### Which uniaxial strain along y yields the wanted pressure for Sn (I4_1/amd)

At what uniaxial strain along y does Sn (I4_1/amd) have a pressure of −1.6 GPa, within 0.2 GPa? PBE runs in the unnamed code are used to find out. The available settings are -2.88, -0.83, -0.5 and +4.18 %, and nothing in between can be run.

At −0.5 %, the first result is 0.2 GPa. So far the result is too high, and stretching a crystal lowers the pressure in it. That points to +4.18 %, which gives −1.7 GPa. Close enough to −1.6 GPa. The search stops after two runs. Between the runs, exactly −1.6 GPa would fall near +3.934 %.